To find the share of S replaced by Te that brings the density of Cd4SeS3 (Cm) to 5.641 g/cm³ (tolerance 0.030 g/cm³), we ran a series of r2SCAN calculations in VASP. Within this study, runs can be made at 0, 33.3, 66.7 and 100 % and at no other setting.

At 33.3 %, the initial calculation yields 5.232 g/cm³. The value falls short of the target, and with a single run the direction is unknown. At 66.7 %, a second calculation gives 5.460 g/cm³. Linear estimation from the last two results places the target near 93 %, so we ran 100 %, which yields 5.626 g/cm³. No further settings were tried, as this value falls within the tolerance. The search thus required three runs.